# Mean nearest-neighbour distance of CaZn2Sb2 (P-3m1) as a function of pressure

At what pressure is the mean nearest-neighbour distance of CaZn2Sb2 (P-3m1) equal to 2.7728 Å, within 0.0010 Å? r2SCAN calculations in VASP 6.6.1 give the answer. The search is limited to 0, 0.5, 1 and 1.5 GPa, as runs at other settings are not possible.

First run: 0 GPa, result 2.7942 Å. 1 GPa comes next, because pressure usually brings the atoms closer together and the value so far is too high. It gives 2.7796 Å.

The last two results, joined by a straight line, hit the target at about 1.47 GPa. A run at 1.5 GPa, the nearest setting, gives 2.7733 Å. Close enough to the target. Search finished after three runs.